**Search among films with (11-20) faces for a given ionisation energy**

Among 11 films with (11-20) faces, one with an ionisation energy of 4.6 eV, within 0.1 eV, is sought. The ionisation energy is obtained with TASK in VASP 6.6.1, one candidate per run. Geometries come from a prior relaxation with HSE06. The following values of the band gap come from earlier calculations on the candidates.

\begin{tabular}{lrrr}
\hline
candidate & crystal structure & film & band gap (eV) \\
\hline
MgS(11-20) & wurtzite & 18.1 Å & 5.886 \\
SrGeTeO6(11-20) & P312 & 10.2 Å & 3.197 \\
SrMg2As2(11-20) & P-3m1 & 17.6 Å & 2.638 \\
GaSiO3(11-20) & P-31m & 9.4 Å & 4.972 \\
MgSnPbSe3(11-20) & P3m1 & 6.2 Å & 1.214 \\
MgTe(11-20) & NiAs type & 12.5 Å & 3.617 \\
In2O3(11-20) & R-3c & 11.0 Å & 1.871 \\
MgZn2P2(11-20) & P-3m1 & 9.8 Å & 1.718 \\
ZnAlAsSe(11-20) & R3m & 6.0 Å & 1.849 \\
AlCdAsSe(11-20) & R3m & 4.1 Å & 3.472 \\
BaMg2As2(11-20) & P-3m1 & 13.4 Å & 2.446 \\
\hline
\end{tabular}

The choice is guided by earlier results for films with (11-20) faces: a higher ionisation energy is mostly found where the band gap is larger.

The search starts with SrGeTeO6(11-20), which gives 7.1 eV. Since the value is above the target, a crystal with a smaller band gap is chosen next. This is MgZn2P2(11-20) (1.718 eV), which gives 4.7 eV. The value falls inside the tolerance. This is the crystal the search was for.